This section describes a search for the biaxial strain in the (001) plane that brings the mean nearest-neighbour distance of NaNbO3 (Cmcm) to 2.089 Å, within 0.002 Å. All runs use SevenNet-0 in SevenNet 0.13.0. The set of admissible settings is restricted to -4.5, -3, -1.5 and 0 %.

An initial calculation at 0 % yields 2.108 Å.

With the value too high, the relation that stretching a crystal usually moves its atoms apart determines the side on which to continue. The run at -1.5 % returns 2.090 Å. This result is within the tolerance, and the search ends after two runs.